Which of the crystals of space group C2/c has the wanted density

The task: among 11 crystals of space group C2/c, find one with a density of 4.0 g/cm³, within 0.1 g/cm³. Each candidate is calculated in turn with MACE-MPA-0 in MACE 0.3.16.

The mean atomic mass of each candidate is already known:

| candidate | mean atomic mass (u) |
|---|---|
| TiSiGe | 49.5 |
| ZnH2SeO5 | 25.2 |
| Si2SnO6 | 30.1 |
| NaBiO2 | 66.0 |
| NiPd3 | 94.5 |
| LiTaGeO5 | 42.6 |
| NiH2SeO5 | 24.4 |
| Li2PdO2 | 30.5 |
| Ga2Si2O7 | 28.0 |
| BaCuAgO2 | 68.1 |
| ZnGeO3 | 37.2 |

A rule from earlier results applies to crystals of space group C2/c. Those with a higher mean atomic mass mostly have a higher density. So the mean atomic mass guides the choice.

1. First up: NiH2SeO5, with a density of 3.8 g/cm³.
2. Too low. We move to a higher mean atomic mass and pick ZnH2SeO5 (25.2 u). The result is 3.6 g/cm³.
3. The result for ZnH2SeO5 moved away from the target. The rule of thumb failed here. Mean atomic mass is not all that counts. The search goes on. Because the result lies below the target, the choice falls on a crystal with a higher mean atomic mass, namely Si2SnO6 (30.1 u). The calculated value is 4.0 g/cm³.

This is within the tolerance. It is the crystal we were looking for.